**Setting the volume per atom of CdAgPO4 (Cmcm) by adjusting the biaxial strain in the (001) plane**

Question: at which biaxial strain in the (001) plane does the volume per atom of CdAgPO4 (Cmcm) reach 12.20 Å³, within 0.01 Å³? Calculations with PBEsol in VASP answer it. The only available settings are -1.5, -1, -0.5 and 0 %.

The first run, at 0 %, gives 12.36 Å³. Because stretching a crystal usually gives it more volume, a value that is too high points to -1 % as the next setting. It gives 12.25 Å³. Drawing a straight line through the last two results puts the target near -1.45 %. The closest available setting is -1.5 %, which gives 12.20 Å³. That is close enough to the target of 12.20 Å³, and the search stops after three runs.

The table lists every run from this page in the order it was made.

```
strain (%)  volume per atom (Å³)
0                          12.36
-1                         12.25
-1.5                       12.20
```